# Finding the biaxial strain in the (001) plane that gives LiMg2Pt (Heusler) a target strain normal to the plane

Which biaxial strain in the (001) plane brings the strain normal to the plane of LiMg2Pt (Heusler) to -0.706 %, within 0.100 %? The answer is sought with PBEsol in VASP. Calculations are available only at the following settings: -1, -0.5, +0.5 and +1 %.

At -0.5 %, the result is 0.693 %. The value so far is too high. Since a crystal that is stretched in a plane usually gets thinner across it, the next run moves to +0.5 %, which gives -0.670 %. This lies within the tolerance of the target, so the search ends after two runs.